Screening crystals that contain gallium by maximum zone-centre phonon frequency without LO shift

The aim is to find, among 13 crystals that contain gallium, one whose maximum zone-centre phonon frequency without LO shift is 551.0 cm⁻¹ within 20.0 cm⁻¹. Candidates are done one at a time, with PET-OMat-S in UPET. The candidates and their volumes per atom from earlier calculations are listed in the table.

| candidate | structure | volume per atom (Å³) |
|---|---|---|
| GaAuO2 | R-3m | 12.53 |
| GaIn4As3P2 | R3m | 27.23 |
| AlGaPN | Pmc2_1 | 15.40 |
| ScGaGeSe4 | I-4m2 | 23.27 |
| GaNi2Ru | Heusler | 12.47 |
| AlGaIn2Sb4 | Pm | 33.17 |
| Al3Ga2Sb2As3 | Cm | 26.01 |
| V2GaNiN | P4/mmm | 11.74 |
| GaAlN2 | Pmc2_1 | 11.18 |
| Al2GaP3 | Imm2 | 20.88 |
| VGa3O7 | R3m | 12.48 |
| LaGa5Pt | P4/mmm | 20.30 |
| Li2ScGaO4 | C2/m | 9.83 |

Among crystals that contain gallium, those with a larger volume per atom mostly have a lower maximum zone-centre phonon frequency without LO shift. Earlier results show this. The search uses it.

The search starts with Al3Ga2Sb2As3, whose maximum zone-centre phonon frequency without LO shift is 340.5 cm⁻¹. That is too low. The next candidate has a smaller volume per atom. It is LaGa5Pt, at 20.30 Å³, and it gives 197.3 cm⁻¹. This is a step away from the target, contrary to the rule of thumb. The volume per atom of LaGa5Pt did not predict it well. The search continues. Since the value falls short of the target, the search turns to a crystal with a smaller volume per atom, namely Li2ScGaO4 (9.83 Å³). The result is 563.4 cm⁻¹. This crystal matches the target. The search ends after three runs.